We search for the strain along [11-20] under uniaxial stress that brings the band gap of AlGa2As3 (P3m1) to 1.01 eV, with a tolerance of 0.01 eV. Each run uses G0W0@PBE in ABINIT 10.8.3. Structure relaxation was done separately, with PBEsol, before these runs. The choice of settings is limited to -1, 0, +1 and +2 %.

A first run at −1 % returns 1.17 eV.

The first result, taken at an end of the range, was too high. This leaves only one direction open. Running with +1 % gives 1.08 eV.

A straight line through the last two points hits the target at about +2.6 %. At +2 %, the closest available, we obtain 1.01 eV.

The result lies within the tolerance, and the target of 1.01 eV is met after three runs.